A target volume per atom among crystals of three elements

The search covers 9 crystals of three elements for a volume per atom of 23.945 Å³, within 0.400 Å³. Each candidate is run separately with MACE-MPA-0+D3(BJ) in MACE.

The table gives the known mean atomic mass for every candidate.

```
candidate          mean atomic mass (u)
Na2GeS3 (Cmc2_1)                   35.8
In3SbAs2 (Cmc2_1)                 102.7
YAlSe3 (R32)                       70.6
Mg3ZnSe4 (P3m1)                    56.8
InSbSe3 (R3m)                      94.7
Mg2BrCl3 (P-1)                     39.1
SrCaO2 (P-3m1)                     39.9
SrZrO3 (Imma)                      45.4
LiInSe2 (P-4m2)                    69.9
```

For crystals of three elements, earlier results suggest that the volume per atom is mostly larger where the mean atomic mass is higher, so the choice follows the mean atomic mass.

Starting with In3SbAs2, the calculated volume per atom is 30.532 Å³. To come down, the next choice is YAlSe3, whose mean atomic mass of 70.6 u is lower. It gives 24.023 Å³. This crystal is the one the search was looking for.